The question is which biaxial strain in the (0001) plane brings the minimum direct gap of Sn3N4 (P6_3/m) to 0.38 eV, within 0.01 eV. Calculations with revPBE in GPAW answer it. These calculations start from structures relaxed with r2SCAN. Runs are possible only at -3, -2, -1 and 0 %.

The search starts at 0 %. The result is 0.18 eV. The first setting lay at the edge of the range. The resulting value was too low. The search could only continue in one direction. It continued with -2 %. The value there is 0.35 eV. The last step went the right way, but not far enough. The next run goes further, to -3 %. It gives 0.40 eV. No setting meets the target. The neighbouring settings -3 % and -2 % bracket 0.38 eV. Neither result is within the tolerance. The closer one is -3 %, at 0.40 eV. A straight line between the two reaches 0.38 eV at about -2.6 %.